Using PET-MAD-S 1.6 in UPET, we searched among 13 crystals of space group I-43d for one whose lattice parameter a is 6.78 Å, allowing a deviation of 0.10 Å, and calculated the candidates one by one. Below, each candidate appears with its mean atomic mass, which was available from the outset.

```
candidate  mean atomic mass (u)
Sn3As4                       94
Si3N4                        20
Si3P4                        30
Sn3N4                        59
Sr4Bi3                      140
Y3Au3Sb4                    134
Ge3N4                        39
La2C3                        63
Zr3N4                        47
Si3Bi4O12                    59
Si3Sb4                       82
La3Pt3Sb4                   149
La3Pt3As4                   130
```

For crystals of space group I-43d, previous results indicate that the lattice parameter a tends to be larger where the mean atomic mass is higher, and the choice of the next candidate followed this trend. Our starting point was La3Pt3Sb4, for which the calculation gave 10.02 Å. Since the value lay above the target, the next candidate was Ge3N4, which has a lower mean atomic mass of 39 u, and its calculation returned 6.80 Å. With this result the sought crystal had been found, and no further candidates were examined.